# WMoO6 (P4cc): finding the pressure that gives the wanted minimum direct gap

Using PBEsol in VASP, I searched for the pressure at which WMoO6 (P4cc) has a minimum direct gap of 0.94 eV, to within 0.01 eV. The available runs cover 0, 2.5, 5 and 7.5 GPa and nothing in between.

My first calculation is at 0 GPa. It gives 0.78 eV. My first run used a setting at one end of the available range, and the value came out too low. That left only the settings on one side. I ran 2.5 GPa next, and it gave 0.88 eV. Drawing a straight line through the last two results puts the target at about 4.0 GPa. At 5 GPa, the nearest setting I can use, the result is 0.94 eV. This lies close enough to the target of 0.94 eV, and I stopped after three runs.